### Tuning the density of Cd4TeSe3 (P3m1) by strain along [0001] under uniaxial stress

The question is which strain along [0001] under uniaxial stress brings the density of Cd4TeSe3 (P3m1) to 5.562 g/cm³, within 0.006 g/cm³. Each run uses PET-OMat-S+D3(BJ) in UPET. The search is limited to runs at -3, -1.5, 0, +1.5 and +3 %.

Run one: 0 %, with 5.604 g/cm³. So far the result is too high, and stretching a crystal usually lowers its density. The search therefore moves to +3 %: 5.543 g/cm³. A straight line through the last two runs reaches the target at about +2.1 %. The nearest available setting, +1.5 %, gives 5.573 g/cm³. Between the neighbouring settings +1.5 % and +3 % the result passes 5.562 g/cm³, yet neither result is within tolerance. Closest: +1.5 %, with 5.573 g/cm³. Interpolating linearly gives about +2.1 %.